The question is at which pressure the c-axis lattice thermal conductivity at 300 K of CdSe (wurtzite) comes to 4.55 W/(m K), within 0.20 W/(m K). It was answered by calculations with PBEsol using VASP. No settings other than 0, 1, 2 and 3 GPa can be used in the calculations.

The search was begun at 0 GPa, where 8.15 W/(m K) was obtained.
Since the first run, at the outermost setting, gave too high a value, only one direction was left open. Accordingly, 1 GPa was examined next, and 7.28 W/(m K) was obtained.
The change was in the correct direction but insufficient. A run at 2 GPa, further along, gave 5.92 W/(m K).
A linear estimate from the last two runs places the target near 3.0 GPa. The run was made at 3 GPa, the closest setting available, and gave 4.45 W/(m K).
This result is within the tolerance, so the search was concluded.